Target density of Si6GeSnO16 (C2): scan over biaxial strain in the (010) plane

At which biaxial strain in the (010) plane does the density of Si6GeSnO16 (C2) come to 2.768 g/cm³, within 0.010 g/cm³? Runs with PET-OMat-S in UPET were made to find out. The set of settings was fixed in advance at -2, -1, 0, +1 and +2 %, so runs could be made at these values only.

The first run, at 0 %, gave 2.669 g/cm³.

So far the value had been too low. It is known that stretching a crystal usually lowers its density. On that basis −2 % was chosen next, and it gave 2.771 g/cm³.

The result fell within the tolerance, and no further runs were needed.

Interpolation between the runs put the exact value of 2.768 g/cm³ at about −1.94 %.